# ZnF2 (rutile): determination of the strain along [100] under uniaxial stress required for a specified mean nearest-neighbour distance

This memo sets out a search for the strain along [100] under uniaxial stress giving ZnF2 (rutile) a mean nearest-neighbour distance of 2.035 Å within 0.001 Å, using PBEsol calculations in VASP. Only the settings -0.8, 0, +0.8 and +1.6 % are available for calculation.

A first calculation at 0 % yields 2.028 Å.

The value so far is too low. Since stretching a crystal usually moves its atoms apart, the next setting is +1.6 %, on the side this indicates. It gives 2.034 Å.

The value falls within tolerance, which concludes the search after two runs.